Here is our question. At which biaxial strain in the (111) plane does the volume per atom of FeNi3 (Cu3Au type) reach 11.595 Å³, within 0.030 Å³? We answer it with MACE-MPA-0 calculations in MACE. Keep in mind that only a few settings are available. They are 0, +1.5, +3 and +4.5 %.

Our starting point is 0 %. There the calculation gives 11.160 Å³.

The current value is too low. Here the physics helps, since stretching a crystal usually gives it more volume. The next setting is therefore +3 %. It gives 11.614 Å³. This result is within the tolerance. No more runs are needed.